### Finding the biaxial strain in the (100) plane that gives FeSbO4 (I-4m2) a chosen volume per atom

The question: at which biaxial strain in the (100) plane does the volume per atom of FeSbO4 (I-4m2) reach 13.16 Å³, within 0.02 Å³? Calculations with CHGNet 0.3.0 in the chgnet package answer it. Only the settings 0, +0.8, +1.6 and +2.4 % are open to us.

First run: at 0 %, the result is 13.02 Å³. So far the value is too low. We know that stretching a crystal usually gives it more volume. The search therefore moves to +0.8 %. The result is 13.15 Å³. That result is close enough to the target of 13.16 Å³. The search stops here.